### Strain along [100] under uniaxial stress required for a given volume per atom in AlGa2N3 (Immm)

At which strain along [100] under uniaxial stress does the volume per atom of AlGa2N3 (Immm) reach 8.95 Å³, within 0.01 Å³? This is determined by calculations with PBEsol in Quantum ESPRESSO 7.5. No settings other than -3, -2, -1 and 0 % can be run.

Run 1, at 0 %: 9.05 Å³. Result so far: too high. It is known that stretching a crystal usually gives it more volume. Accordingly, -2 % was run next and gave 8.94 Å³. This meets the target of 8.95 Å³ within the tolerance. No further runs were made. For exactly 8.95 Å³, interpolation between runs gives about -1.82 %.